Question: at which biaxial strain in the (0001) plane does the volume per atom of ZnSe (wurtzite) reach 23.887 Å³, within 0.100 Å³? The answer is obtained from PBE calculations in VASP 6.6.1. Calculations are available only at -3, -1.5, 0, +1.5 and +3 %.

The first run, at 0 %, gives 23.623 Å³. The result is too low. The next setting, +3 %, was taken on the side indicated by the fact that stretching a crystal usually gives it more volume. It gave 24.640 Å³. Runs at 0 % and +3 % enclose the target. The intermediate setting +1.5 % gives 24.122 Å³. No available setting reaches 23.887 Å³ within the tolerance. The two results that enclose it come from the neighbouring settings 0 % and +1.5 %. +1.5 % is the closer one, with 24.122 Å³. Linear interpolation places the target at about +0.8 %.